Among 14 crystals of four elements, the workflow seeks one with a maximum zone-centre phonon frequency without LO shift within 20 cm⁻¹ of 448 cm⁻¹, calculating the maximum zone-centre phonon frequency without LO shift with SevenNet-0 in SevenNet 0.13.0 for one candidate at a time. The following volumes per atom come from earlier calculations on the candidates.

```
candidate	structure	volume per atom (Å³)
Ti2Pb2P3F3	Pmmm	17.6
NaLaZr2O6	Imm2	13.9
Sc2InBiN4	P4/mmm	13.3
Pt3IrSi3Ge	Pm	15.6
Zn2SiSnAs4	Ama2	24.5
CoPdSiGe	Pm	13.9
ZrW2MoN4	P2/m	10.6
RuW2MoC4	Pmm2	10.5
Ba2AuPtAs2	P-6m2	27.4
Sr3ZrHf2O9	P-3m1	14.4
CoNi3Si2Ge2	Pm	12.7
MgAg2SiS4	I-4	22.3
Zn3AlGaO6	R3m	11.2
TiTaNb2O8	Pm	11.9
```

Within crystals of four elements, candidates with a larger volume per atom have mostly shown a lower maximum zone-centre phonon frequency without LO shift in earlier results, which directs the selection.

NaLaZr2O6 comes first and gives 748 cm⁻¹.

This is too high, so the next candidate has a larger volume per atom: MgAg2SiS4, with 22.3 Å³. It gives 437 cm⁻¹.

This is the crystal being looked for. The search ends after two runs.